The question addressed is which pressure gives FeCo2Ge (Heusler) a lattice parameter a of 5.6850 Å to within 0.0050 Å. The answer comes from a series of PBE calculations in VASP. The available settings are 0, 2.5, 5, 7.5 and 10 GPa, and runs at any other setting are not possible.

A first calculation at 0 GPa yields 5.7352 Å. The value obtained so far is too high. Because pressure usually shortens the lattice parameters, the search moves to 2.5 GPa, which gives 5.7101 Å.

Drawing a straight line through the two most recent results puts the target near 5.0 GPa, so the next run uses the closest available setting, 5 GPa, and obtains 5.6866 Å. The result is within the tolerance, so the workflow accepts it and stops the search.